At what biaxial strain in the (010) plane does the strain normal to the plane of Zr3HfO8 (Amm2) reach 0.419 %, within 0.080 %? This is determined by calculations with PBEsol in VASP. Calculations are possible at -1, -0.5, +0.5 and +1 % and at no other settings.

Starting at -1 %, the result is 0.803 %. As a crystal that is stretched in a plane usually gets thinner across it, and the present result is too high, the setting +0.5 % lies on the appropriate side. Its run gives -0.382 %.

From a straight line through the last two points, about -0.51 % is expected to meet the target. The nearest setting is -0.5 %, and it gives 0.402 %. The target is 0.419 %, and this result falls within the tolerance. The search ends after three runs.